### Which thickness of a film with (110) faces gives LiMg (CsCl type) the work function we want

Here's the question. At what thickness of a film with (110) faces does the work function of LiMg (CsCl type) reach 3.165 eV, within 0.004 eV? We answer it with PBEsol calculations in SIESTA. The choices are 4.8, 9.7, 14.5 and 19.4 Å. Those are the only settings we can run.

The first run is at 19.4 Å, and it gives 3.175 eV.

Too high at the extreme setting. So we can drop that end and look only the other way. 14.5 Å is next. The result is 3.164 eV.

That is within the tolerance. We stop here.